The task was to find the share of Cl replaced by I that brought the volume per atom of LiCl (rock salt) to 16.45 Å³, within 0.50 Å³. Each run was a PBEsol calculation done in VASP. We restricted ourselves to 0, 25, 50, 75 and 100 %, because no calculations could be carried out at any other setting.

At 25 %, the first calculation gave 19.03 Å³. Too high. One run did not tell us the direction, so we made a second one at 50 % and got 21.53 Å³.

The value moved in the wrong direction, so the next run was on the other side, at 0 %. It gave 16.20 Å³. That was close enough, and the search ended here. By interpolating between the runs, we found that the value would be exactly 16.45 Å³ at about 2.2 %.